In this section I try to find which of 16 point defects in crystals that contain oxygen has a change in volume per atom of 12.5 % to within 0.5 %, calculating the change in volume per atom of one candidate after another with r2SCAN+D3(BJ)-ATM in the unnamed code. The following table summarises the distance to the site's neighbours of each candidate as known from earlier calculations.

| candidate | crystal structure | defect | mean distance to neighbours (Å) |
|---|---|---|---|
| LaGaO3 | R-3c | Cd-doped, cell of 30 atoms | 2.1489 |
| SnO2 | P4_2/mnm | N-doped, cell of 48 atoms | 2.1058 |
| SiO2 | I-42d | Br-doped, cell of 24 atoms | 2.4203 |
| LaTaO4 | Cmc2_1 | 12.5% Se | 2.7117 |
| Mg2ZnCdO4 | P4/mmm | Cl-doped, cell of 32 atoms | 2.4367 |
| BaSrZr2O6 | I-42m | Ta-doped, cell of 40 atoms | 2.0146 |
| ZnGa2O4 | spinel | B-doped, cell of 56 atoms | 1.5714 |
| ScVO4 | I4_1/a | Bi-doped, cell of 24 atoms | 1.9967 |
| CdSnO3 | Pnma | 12.5% Bi | 2.1784 |
| BaRuO3 | P6_3/mmc | S-doped, cell of 30 atoms | 2.2668 |
| ZnAl2O4 | spinel | Cd-doped, cell of 56 atoms | 2.0755 |
| Al4Bi2O9 | Pbam | Ge-doped, cell of 30 atoms | 1.9365 |
| Nb2O5 | C2/c | Ge-doped, cell of 28 atoms | 1.8989 |
| Ba2In2O5 | Ima2 | Si-doped, cell of 36 atoms | 1.9853 |
| CaWO4 | I4_1/a | Mg-doped, cell of 24 atoms | 2.3284 |
| La2CuO4 | I4/mmm | Sb-doped, cell of 35 atoms | 2.1028 |

Among point defects in crystals that contain oxygen, previous results suggest that when the distance to the site's neighbours is larger, the change in volume per atom is mostly larger too, so this relation was used to select candidates.

I started with CdSnO3 with 12.5% Bi, and its change in volume per atom comes out as 2.1 %.

The value is below the target, so the search moves to a candidate with a larger distance to the site's neighbours. This is LaTaO4 with 12.5% Se, whose distance to the site's neighbours is 2.7117 Å, and it gives 12.7 %.

As this falls within the allowed deviation from 12.5 %, this crystal is the one that was sought, and the search stopped here.